For CuPt (R-3m), the pressure is varied until the lattice parameter a equals 2.6731 Å within 0.0030 Å. Each run uses PBEsol in the unnamed plane-wave code. Only the settings 0, 5, 10, 15 and 20 GPa are accessible to the calculations.

The search starts at 5 GPa, which gives 2.6873 Å.

The current value is too high. Since pressure usually shortens the lattice parameters, the next run moves to 10 GPa, which gives 2.6717 Å.

This is within the tolerance of the target, and the search stops after two runs.

Interpolated between the calculated points, exactly 2.6731 Å lies at about 9.55 GPa.